### Search among films with (100) faces for a given minimum direct gap

Target: a minimum direct gap of 1.624 eV within 0.100 eV. Candidates: 8 films with (100) faces. Calculations: PBEsol, GPAW 26.7.0, one at a time. The mean nearest-neighbour distance of each candidate is known from earlier calculations:

```
candidate	crystal structure	film	mean nearest-neighbour distance (Å)
BaCdAsF(100)	P4/nmm	13.1 Å	2.633
NaLiGa2Te4(100)	I-4	10.1 Å	2.647
TaAlO4(100)	C2/m	17.4 Å	1.868
Ga2InAs3(100)	Imm2	10.2 Å	2.481
Ta2ZnO6(100)	P4_2/mnm	4.7 Å	1.870
LaTaSi2O8(100)	I-4m2	6.9 Å	1.740
MgZn4S5(100)	I-4	12.8 Å	2.258
GaInS2(100)	Pmn2_1	5.7 Å	2.350
```

Earlier results for films with (100) faces show that those with a larger mean nearest-neighbour distance mostly have a smaller minimum direct gap. This guides the choice among the candidates.

Run 1, TaAlO4(100): 3.831 eV. The result exceeds the target. Next: BaCdAsF(100), whose mean nearest-neighbour distance is larger (2.633 Å). Result: 0.961 eV. Linear estimate from the last two results: mean nearest-neighbour distance about 2.456 Å. Closest remaining candidate: Ga2InAs3(100), at 2.481 Å. Result: 0.897 eV. Result for Ga2InAs3(100): further from the target, against expectation from mean nearest-neighbour distance. The search continues nonetheless. Since the last result is too low, the next candidate has a smaller mean nearest-neighbour distance: MgZn4S5(100), at 2.258 Å, giving 1.637 eV. This meets the target of 1.624 eV, so the search ends with this crystal.